Which of the films that contain cadmium has the wanted minimum direct gap

Among 11 films that contain cadmium, we look for one with a minimum direct gap of 1.23 eV, to within 0.04 eV. Each candidate is calculated in turn with LDA, using GPAW 26.7.0.

Earlier calculations give the mean nearest-neighbour distance of each candidate, as listed below.

| candidate | crystal structure | film | mean nearest-neighbour distance (Å) |
|---|---|---|---|
| ZnCd2SeS2(010) | Cm | 8.0 Å | 2.34 |
| Cd2TeSe(11-20) | P3m1 | 8.8 Å | 2.60 |
| Zn2CdSe3(11-20) | P3m1 | 6.1 Å | 2.40 |
| CdSe(10-10) | wurtzite | 7.4 Å | 2.53 |
| ZnCdPF(11-20) | P-6m2 | 8.1 Å | 2.27 |
| CdTe(10-10) | – | 12 Å, Te at the surface | 2.74 |
| Cd3TeSe2(10-10) | – | 11 Å, Te at the surface | 2.60 |
| Cd3Te2S(10-10) | – | 12 Å, S at the surface | 2.61 |
| Cd3Te2Se(10-10) | – | 12 Å, Se at the surface | 2.66 |
| CdHgTeS(11-20) | P3m1 | 4.3 Å | 2.49 |
| CdF2(110) | fluorite | 5.6 Å | 2.25 |

For films that contain cadmium, earlier results suggest that where the mean nearest-neighbour distance is larger, the minimum direct gap is mostly smaller. That points us toward the next candidate.

Our first choice is Cd3Te2S(10-10). The result is 0.91 eV.

Since the value is too low, we pick a candidate with a smaller mean nearest-neighbour distance. That is CdSe(10-10), at 2.53 Å, which yields 1.22 eV.

With this crystal the target of 1.23 eV is met, and the search ends after two runs.